This entry records a search among 12 crystals that contain thorium for one with a density of states near the Fermi level of 0.707 states/eV per atom, to within 0.020 states/eV per atom. Candidates are calculated one after another using r2SCAN+SOC in the unnamed plane-wave code.

From previous calculations, the following values of the volume per atom are known for the candidates.

| candidate | structure | volume per atom (Å³) |
|---|---|---|
| ThSbTe | P4/nmm | 30.28 |
| Th2Cu | I4/mcm | 25.46 |
| Th2Sn | I4/mcm | 31.29 |
| Th2Si | I4/mcm | 27.21 |
| ThAu2 | P6/mmm | 22.64 |
| ThPb2 | P4/nmm | 31.02 |
| ThPt2Ge2 | P4/nmm | 19.00 |
| ThSi | NiAs type | 28.37 |
| ThRh2 | P6_3/mmc | 18.90 |
| ThCu2Si2 | P4/nmm | 16.55 |
| ThP2 | P4/nmm | 22.07 |
| ThSe | rock salt | 26.25 |

The choice is guided by a trend seen in earlier results for crystals that contain thorium: where the volume per atom is larger, the density of states near the Fermi level is mostly higher as well. The search began with ThPt2Ge2. Its density of states near the Fermi level came out as 0.363 states/eV per atom. The result falls short of the target. The next candidate is therefore ThSe, whose volume per atom is larger at 26.25 Å³. Its result was 0.682 states/eV per atom. The straight line through the two latest results met the target at a volume per atom of about 26.82 Å³, and Th2Si, at 27.21 Å³, was the nearest candidate left. It gave 0.662 states/eV per atom. For Th2Si, the result moved in the wrong direction. This shows that the volume per atom is not all that matters. The search continues with the remaining candidates. As the value is too low, the search moved to a larger volume per atom, choosing ThSi (28.37 Å³). The calculation gave 0.721 states/eV per atom. This identifies the crystal in question, and no further candidates were examined.